A crystal with a mean nearest-neighbour distance of 2.2077 Å, within 0.0400 Å, was sought among 14 crystals that contain lead. The mean nearest-neighbour distance was calculated for one candidate after another with r2SCAN in VASP. The following table lists the mean atomic mass of each candidate, as already known:

```
candidate    structure  mean atomic mass (u)
LuPb2AsSe6      P4/mmm                   114
La2Zn6SiPb3      P-6m2                   110
GeSn2Pb3            Cm                   155
V10Si3Pb3        P-62m                    76
CdPb2Te2Se      I4/mmm                   143
Pb4TeSe3          Cmmm                   149
CdPb2SeS2       I4/mmm                   112
Sn3Pb3Te5S        Pmmm                   137
BeCdPb2As4       I-42m                   104
Sr2TiPbO6         Amm2                    53
Pb4TeS3           R-3m                   132
Ge2PbC           P-6m2                    91
SrHf2PbO6        P-6m2                    75
LaNbAlPbO6       F-43m                    56
```

Among crystals that contain lead, earlier results indicate that the mean nearest-neighbour distance is mostly larger where the mean atomic mass is higher. This served as a guide in the search.

First, LuPb2AsSe6 was calculated, with a result of 2.7295 Å.

The result exceeded the target, and SrHf2PbO6, whose mean atomic mass was 75 u, was chosen for its lower mean atomic mass. It gave 2.2274 Å.

The tolerance is met, so this is the crystal that was being looked for.